## Finding the share of Te replaced by Se that gives GeTe (R3m) the wanted bulk modulus

We looked for the share of Te replaced by Se at which the bulk modulus of GeTe (R3m) comes to 50.01 GPa, give or take 0.60 GPa. All runs were done with LDA in CP2K 2026.2. Runs exist for 0, 25, 50, 75 and 100 % and for no other settings.

Starting at 50 %, we get 47.24 GPa. The target is higher than that, but one point isn't enough to know which way to go. A run at 100 % gives 55.68 GPa. Going by a straight line through the last two runs, the target should be at about 66 %. Running at the nearest setting, 75 %, gives 49.64 GPa. This lands within the tolerance around the target of 50.01 GPa, so no further runs are needed.